Which of 8 crystals that contain molybdenum has a maximum zone-centre phonon frequency without LO shift of 286.5 cm⁻¹, within 7.0 cm⁻¹? I calculated the maximum zone-centre phonon frequency without LO shift with AM05 in VASP 6.6.1, one candidate at a time. Here is the volume per atom of each candidate, as found in earlier calculations.

| candidate | structure | volume per atom (Å³) |
|---|---|---|
| MoC | rock salt | 10.11 |
| NbMo | CsCl type | 16.23 |
| TiAlWMo | F-43m | 15.24 |
| PtMo | Pmma | 14.76 |
| Mo2C | CdI2 type | 12.18 |
| TiRu2Mo | P4/mmm | 14.19 |
| TiTaMo2 | P4mm | 15.89 |
| W2MoSi6 | C222 | 13.17 |

In earlier results for crystals that contain molybdenum, a larger volume per atom is mostly paired with a lower maximum zone-centre phonon frequency without LO shift. I used that pattern to decide which candidate to try. I started with NbMo, which gives 260.6 cm⁻¹. Falling short of the target, I turned to a crystal with a smaller volume per atom, TiTaMo2 at 15.89 Å³. It gives 283.5 cm⁻¹. With this, the search is over: this crystal is the one I was after.